### Volume per atom of Fe2Ni3Pt3 (Pmm2) as a function of biaxial strain in the (001) plane

Calculations with PET-OMat-S in UPET are used to determine the biaxial strain in the (001) plane at which Fe2Ni3Pt3 (Pmm2) has a volume per atom of 13.242 Å³, within 0.020 Å³. Because the runs were restricted to 0, +0.8, +1.6 and +2.4 %, intermediate settings are not considered here.

The search begins at 0 %, where the result is 13.099 Å³. It is known that stretching a crystal usually gives it more volume. With the current value too low, the search therefore continues at +1.6 %, where the result is 13.362 Å³. The last two runs, joined by a straight line, point to roughly +0.87 %. Since +0.8 % is the nearest setting available, it is calculated next and gives 13.230 Å³. That value is acceptable, and the search is complete.